**Searching crystals of three elements for a crystal with a given mean nearest-neighbour distance**

We calculate the mean nearest-neighbour distance of 10 crystals of three elements one by one with PBEsol in VASP until one reaches 2.4945 Å within 0.0400 Å. Each candidate comes with a known mean atomic mass, listed below.

| candidate | structure | mean atomic mass (u) |
|---|---|---|
| Cs2HfCl6 | Fm-3m | 73.0 |
| HfNb3O8 | Immm | 48.8 |
| Zn5Te4Se | R3m | 91.6 |
| Ag2AuBi | P-6m2 | 155.4 |
| Mg3Cd3Sb4 | P-42m | 89.7 |
| Fe3RuSn4 | R3 | 92.9 |
| Ag3SBr | R32 | 87.1 |
| GaIn3P4 | R3m | 67.3 |
| Na2PtH6 | Fm-3m | 27.5 |
| FeAsO3 | R3m | 35.8 |

The search relies on earlier results for crystals of three elements, in which a higher mean atomic mass mostly comes with a larger mean nearest-neighbour distance.

The search begins with FeAsO3. Its mean nearest-neighbour distance is 1.8446 Å. We are below the target and move to a higher mean atomic mass: Fe3RuSn4, at 92.9 u, yields 2.6031 Å. The linear estimate through the last two points is a mean atomic mass of 84.7 u. The nearest candidate still open is Ag3SBr, with 87.1 u. The result is 2.5287 Å. The result identifies this crystal as the one sought, which completes the search.